### Screening crystals of space group R3m by Young's modulus

Among 12 crystals of space group R3m, which one reaches a Young's modulus of 208.58 GPa within 7.00 GPa? The Young's modulus is calculated for a single candidate at a time, using PET-OMat-S in UPET.

The table below gives the volume per atom for each candidate, as obtained in earlier calculations.

```json
[
  {"candidate": "CdPb3Se2S2", "volume per atom (Å³)": 26.837},
  {"candidate": "ZnPtP2", "volume per atom (Å³)": 19.732},
  {"candidate": "VTlC2", "volume per atom (Å³)": 14.844},
  {"candidate": "Al5BiSb4", "volume per atom (Å³)": 30.842},
  {"candidate": "ZrHf2N2", "volume per atom (Å³)": 14.170},
  {"candidate": "TiCoPd3Si10", "volume per atom (Å³)": 15.578},
  {"candidate": "ZrTaSiC", "volume per atom (Å³)": 15.142},
  {"candidate": "ScTaPd2Pb2", "volume per atom (Å³)": 21.984},
  {"candidate": "TiCoNi3Si10", "volume per atom (Å³)": 13.852},
  {"candidate": "TiAl2Cu", "volume per atom (Å³)": 15.311},
  {"candidate": "ZnSiCS", "volume per atom (Å³)": 14.236},
  {"candidate": "Be4CdTeS4", "volume per atom (Å³)": 18.007}
]
```

To choose the next candidate, we rely on a trend seen in earlier results for crystals of space group R3m: a larger volume per atom mostly comes with a lower Young's modulus.

Our first choice is ZnPtP2. Its Young's modulus is 27.64 GPa. Since this falls short, the next candidate should have a smaller volume per atom. We take ZrHf2N2, with 14.170 Å³, and get 268.01 GPa. From the last two results, a straight line reaches the target at a volume per atom of about 15.545 Å³. We take TiCoPd3Si10 (15.578 Å³), the nearest remaining candidate, and get 110.01 GPa. A straight line through the last two results puts the target at a volume per atom of about 14.700 Å³. Of the candidates left, VTlC2 comes nearest (14.844 Å³), and it gives 115.73 GPa. Too low, so we move to a smaller volume per atom and try ZnSiCS (14.236 Å³). Its result is 212.44 GPa. The value agrees with the target within the tolerance, and the search is complete after five runs.